**Tuning the mean nearest-neighbour distance of AlBN2 (R3m) through the pressure**

The question here is which pressure brings the mean nearest-neighbour distance of AlBN2 (R3m) to 1.641 Å within 0.001 Å, and we address it with PET-OMat-S in UPET 0.3.1. Runs were possible at 0, 2.5, 5 and 10 GPa and at no other settings, which limits the question to these points.

At 0 GPa, the initial run gives 1.650 Å.

The value so far was too high. Because pressure usually brings the atoms closer together, the next run used 2.5 GPa, which gave 1.645 Å.

Drawing a straight line through the last two results places the target near 4.5 GPa. The run at 5 GPa, the nearest possible setting, gives 1.641 Å.

The value is therefore acceptable, and the search concludes after three runs in total.